We want a crystal with an effective hole mass of 0.554 mₑ, give or take 0.100 mₑ, from a set of 12 crystals that contain silicon. Each candidate gets its own PBE calculation in VASP.

From earlier calculations, we already know the band gap of every candidate. The table lists them.

```json
[
  {"candidate": "Hf4Ni4Si3Ge", "structure": "P-43m", "band gap (eV)": 0.6},
  {"candidate": "Y12SiO20", "structure": "I23", "band gap (eV)": 3.2},
  {"candidate": "Si5Sn3", "structure": "C2/c", "band gap (eV)": 0.5},
  {"candidate": "ZnSiO3", "structure": "R3c", "band gap (eV)": 3.4},
  {"candidate": "ZnAl6SiN8", "structure": "Pm", "band gap (eV)": 3.4},
  {"candidate": "HfSi2SnO8", "structure": "P-1", "band gap (eV)": 2.6},
  {"candidate": "SnSiO4", "structure": "C222_1", "band gap (eV)": 2.9},
  {"candidate": "Si2GePbO8", "structure": "P3m1", "band gap (eV)": 1.1},
  {"candidate": "Si5Ge2", "structure": "Imma", "band gap (eV)": 0.3},
  {"candidate": "SiGe2PbO8", "structure": "P3", "band gap (eV)": 1.7},
  {"candidate": "Si4Ge", "structure": "C2/m", "band gap (eV)": 0.6},
  {"candidate": "ZnSiO3", "structure": "R-3", "band gap (eV)": 3.6}
]
```

In earlier results for crystals that contain silicon, the effective hole mass was mostly larger where the band gap was larger. This helps decide which candidate to try.

The first candidate is Si2GePbO8. Its effective hole mass comes out at 2.717 mₑ. That is above the target. A crystal with a smaller band gap should help, so Si5Ge2 (0.3 eV) is next, giving 0.216 mₑ. By a linear estimate, the target needs a band gap of about 0.4 eV. Among the remaining crystals, Si5Sn3 is closest at 0.5 eV. Its result is 0.153 mₑ. Against the rule of thumb, Si5Sn3 ends up further from the target. The band gap is not the only thing that matters here. Since the result is too low, we turn to Hf4Ni4Si3Ge, which has a larger band gap (0.6 eV). It gives 0.597 mₑ. That matches 0.554 mₑ within the tolerance, so this is our crystal.